### Screening crystals of space group Imma that contain cobalt by net spin moment per atom

Among 9 crystals of space group Imma that contain cobalt, which one reaches a net spin moment per atom of 0.874 μB, to within 0.060 μB? Candidates are calculated one by one with r2SCAN in the unnamed plane-wave code. Structural relaxation was done beforehand with PBEsol.

The following table shows the density of states near the Fermi level of the candidates, as obtained in earlier calculations.

```
candidate,DOS within 0.2 eV of the Fermi level (states/eV per atom)
CoIrMo,0.991
LuCoRh,0.591
HfMnCo,0.883
TaCoIr,0.996
MnCoIr,0.812
CoIrW,0.937
NbCoCu,0.981
FeCo,0.467
ScMnCo,0.797
```

The choice is guided by earlier results for crystals of space group Imma that contain cobalt. In these, crystals with a higher density of states near the Fermi level mostly have a smaller net spin moment per atom. Starting with FeCo, the net spin moment per atom is 2.310 μB. The result is above the target. I turn to a crystal with a higher density of states near the Fermi level, HfMnCo (0.883 states/eV per atom), which gives 0.904 μB. This is the crystal that was looked for, so the search ends here.